A target mean nearest-neighbour distance among crystals that contain tin

The question is which of 13 crystals that contain tin has a mean nearest-neighbour distance of 2.2260 Å to within 0.0300 Å. The mean nearest-neighbour distance is obtained candidate by candidate from LDA calculations in VASP 6.6.1. The mean atomic mass is already known for every candidate and is listed below:

```
candidate                  mean atomic mass (u)
Co3Cu3Sn2 (R3m)                           75.61
LuAuSn (P6_3mc)                          163.55
GeSn (zinc blende)                        95.67
RhSn (P2_13)                             110.81
Cs2Sn2Br3Cl3 (Cm)                         84.93
MgSnO3 (cubic perovskite)                 38.20
NiCu2Sn (F-43m)                           76.12
SnSiO4 (Pc)                               35.13
Cu2HgSnSe4 (I-42m)                        95.28
CuAuSn2 (P-3m1)                          124.48
Ba2SrCaSn4O12 (I4/mmm)                    53.46
BaSrZrSnO6 (F-43m)                        53.09
Ni3Sn2S2 (R-3m)                           68.23
```

Since earlier results for crystals that contain tin show that a higher mean atomic mass mostly comes with a larger mean nearest-neighbour distance, we choose the next candidate with this in mind.

MgSnO3 is calculated first, and its mean nearest-neighbour distance is 2.1488 Å.

As this falls short, the next choice is BaSrZrSnO6, whose mean atomic mass of 53.09 u is higher, and its result is 2.2127 Å.

The search is thus finished after two runs, since this crystal is the one we set out to find.